We have 12 crystals of two elements and want one with a maximum zone-centre phonon frequency without LO shift of 1232.30 cm⁻¹, give or take 10.00 cm⁻¹. The maximum zone-centre phonon frequency without LO shift is obtained from MACE-MPA-0 calculations in MACE 0.3.16, for one candidate after another. For reference, the table below lists the mean nearest-neighbour distance of every candidate, taken from earlier calculations.

\begin{tabular}{lrr}
\hline
candidate & structure & mean nearest-neighbour distance (Å) \\
\hline
Cd2Bi & P-6m2 & 3.18 \\
ZrS2 & Fd-3m & 2.58 \\
YN & P6\_3/mmc & 2.33 \\
Hf2Au & I4/mmm & 2.96 \\
Cr3Ga & Pm-3n & 2.37 \\
PtSb2 & Pa-3 & 2.72 \\
HfNi2 & cubic Laves & 2.59 \\
NaAu2 & cubic Laves & 2.98 \\
TaCu2 & P6/mmm & 2.52 \\
YS & rock salt & 2.77 \\
FePd & CsCl type & 2.65 \\
ScH2 & fluorite & 2.06 \\
\hline
\end{tabular}

For crystals of two elements, previous results suggest that the maximum zone-centre phonon frequency without LO shift is mostly lower where the mean nearest-neighbour distance is larger. The choice is guided by this.

Our first choice is ZrS2. Its maximum zone-centre phonon frequency without LO shift is 311.49 cm⁻¹. Too low. The next candidate, ScH2, has a smaller mean nearest-neighbour distance (2.06 Å) and gives 1226.19 cm⁻¹. This is the crystal we were looking for, and the search ends here.